The task is to find, among 9 crystals that contain iodine, one whose band gap is 0.9 eV to within 0.1 eV. Each candidate is calculated separately with rev-vdW-DF2 in VASP. We begin from earlier calculations, which give the following mean nearest-neighbour distance for the candidates.

```json
[
  {"candidate": "Ag2IBr", "structure": "P6_3mc", "mean nearest-neighbour distance (Å)": 2.7917},
  {"candidate": "K2ICl", "structure": "Amm2", "mean nearest-neighbour distance (Å)": 3.1956},
  {"candidate": "GeIBr", "structure": "P3m1", "mean nearest-neighbour distance (Å)": 2.9030},
  {"candidate": "W4As4I3Br", "structure": "Pm", "mean nearest-neighbour distance (Å)": 2.6387},
  {"candidate": "Rb2PtI6", "structure": "Fm-3m", "mean nearest-neighbour distance (Å)": 2.9788},
  {"candidate": "KI", "structure": "Cmcm", "mean nearest-neighbour distance (Å)": 3.4851},
  {"candidate": "Sb4IN", "structure": "P3m1", "mean nearest-neighbour distance (Å)": 2.7904},
  {"candidate": "HgI2", "structure": "P4_2/nmc", "mean nearest-neighbour distance (Å)": 2.8491},
  {"candidate": "GePbI2F2", "structure": "R-3m", "mean nearest-neighbour distance (Å)": 2.7995}
]
```

In crystals that contain iodine, as earlier results show, the band gap is mostly larger where the mean nearest-neighbour distance is larger. This points to which candidate to take.

The search starts with W4As4I3Br, which gives 0.0 eV. The result is below the target. We therefore turn to a crystal with a larger mean nearest-neighbour distance, namely GePbI2F2 (2.7995 Å), and obtain 1.4 eV. The linear estimate from the last two results is a mean nearest-neighbour distance of about 2.7421 Å. Of the crystals left, Sb4IN, at 2.7904 Å, is nearest, and it gives 0.0 eV. The value falls short of the target, which points to a crystal with a larger mean nearest-neighbour distance. Ag2IBr has 2.7917 Å, and its calculation gives 1.0 eV. This crystal meets the target of 0.9 eV within the tolerance, so it is the one we wanted.